We looked for the biaxial strain in the (001) plane at which CoNiSiGe (P2_1) has a strain normal to the plane of 1.205 %, to within 0.200 %, using PBE in GPAW. Calculations could be set up at -2, -1, +1 and +2 % and at no other settings.

The search began at −2 %. The result was 2.459 %. Because a crystal that is stretched in a plane usually gets thinner across it and the last result was too high, the next setting followed directly: +1 %. Its run gave −1.048 %. From a linear estimate through the last two runs, the target lay at about −0.9 %. We ran the nearest available setting, −1 %, and got 1.170 %. That result met the target of 1.205 %, and no further runs were made.